Among 9 crystals of space group C222_1, the search looks for one with a minimum direct gap of 7.628 eV, within 0.200 eV. Each candidate is calculated separately with r2SCAN in VASP 6.6.1. Values of the mean nearest-neighbour distance, known from earlier calculations, are available for every candidate:

<table>
<tr><th>candidate</th><th>mean nearest-neighbour distance (Å)</th></tr>
<tr><td>Zn2CdTe3</td><td>2.6810</td></tr>
<tr><td>Na2ZnSiO4</td><td>1.8336</td></tr>
<tr><td>GeO2</td><td>1.7339</td></tr>
<tr><td>Na2MgSiO4</td><td>1.8372</td></tr>
<tr><td>K4ZnSb2</td><td>3.1050</td></tr>
<tr><td>AlPO4</td><td>1.5588</td></tr>
<tr><td>Na2CdSiO4</td><td>1.8637</td></tr>
<tr><td>CO2</td><td>1.3821</td></tr>
<tr><td>Na2HgSiO4</td><td>1.8683</td></tr>
</table>

The choice of candidate follows a trend from earlier results for crystals of space group C222_1: where the mean nearest-neighbour distance is larger, the minimum direct gap is mostly smaller. The first run, for AlPO4, yields a minimum direct gap of 6.321 eV. Too low. The next candidate, CO2, has a smaller mean nearest-neighbour distance of 1.3821 Å and gives 7.756 eV. This crystal meets the target of 7.628 eV, found after two runs.